To find which of 8 crystals of the CsCl type that contain magnesium reaches a density of states near the Fermi level of 5.473 states/eV per atom within 0.040 states/eV per atom, calculations with LDA in VASP 6.6.1 are made candidate by candidate. Values of the mean nearest-neighbour distance for all candidates are available from earlier calculations and appear below.

| candidate | mean nearest-neighbour distance (Å) |
|---|---|
| MgHg | 2.94 |
| YMg | 3.21 |
| MgAg | 2.81 |
| LuMg | 3.14 |
| MgTi | 2.84 |
| MgRh | 2.64 |
| TmMg | 3.23 |
| MgTl | 3.09 |

Since earlier results for crystals of the CsCl type that contain magnesium show a larger mean nearest-neighbour distance mostly going with a higher density of states near the Fermi level, the candidates are chosen accordingly. For MgHg, the first candidate, the result is 0.334 states/eV per atom. The value falls short, so the choice falls on a larger mean nearest-neighbour distance: TmMg (3.23 Å) yields 5.470 states/eV per atom. Since this is within the tolerance of the target value, this crystal is the one that was looked for, found after two runs.